Selecting from crystals that contain phosphorus by elastic constant C11

Aim: among 16 crystals that contain phosphorus, find one with an elastic constant C11 of 134 GPa, within 10 GPa. Candidates are calculated one by one with PET-OMat-S in UPET 0.3.1.

Mean nearest-neighbour distance of each candidate, from earlier calculations:

| candidate | mean nearest-neighbour distance (Å) |
|---|---|
| MnCrP2 (P-3m1) | 2.3163 |
| BaPd2AsP (P4mm) | 2.6710 |
| GaP (zinc blende) | 2.3844 |
| K4MgAsP (R3m) | 2.9662 |
| Al4In2As3P3 (P3m1) | 2.4703 |
| MgSi2GeP4 (I-4) | 2.3413 |
| ZnCo6P4 (P-6m2) | 2.2670 |
| Ca2PH (P3m1) | 2.5335 |
| In4Sb3P (P3m1) | 2.7617 |
| KBa2PCl2 (P-6m2) | 3.2159 |
| K4CdAsP (R3m) | 2.9753 |
| GaBP2 (P-4m2) | 2.1217 |
| PtP2 (Pa-3) | 2.2649 |
| Al2Ga3P4N (R3m) | 2.2430 |
| PdPtP (P-62m) | 2.3835 |
| YInP2 (R-3m) | 2.7911 |

Earlier results for crystals that contain phosphorus show that a larger mean nearest-neighbour distance mostly goes with a lower elastic constant C11. This guides the choice of the next candidate. Starting with K4MgAsP, the elastic constant C11 comes out as 26 GPa. Since the value is below the target, BaPd2AsP follows, with its smaller mean nearest-neighbour distance of 2.6710 Å. It gives 124 GPa. This crystal meets the target within tolerance, found after two runs. End of search.